At which biaxial strain in the (0001) plane does the mean nearest-neighbour distance of GeC (P6_3mc) reach 1.962 Å, within 0.002 Å? We answer this with r2SCAN calculations in VASP. Runs can be performed at -2, -1, 0, +1 and +2 %, but not at any intermediate setting.

We start at 0 %, which gives 1.977 Å. The result so far is too high. Since stretching a crystal usually moves its atoms apart, we move to -2 %, which gives 1.948 Å. The last two runs suggest, on a straight line, a setting of about -1.0 %. We use -1 % and get 1.962 Å. This lies within the tolerance, which completes the search.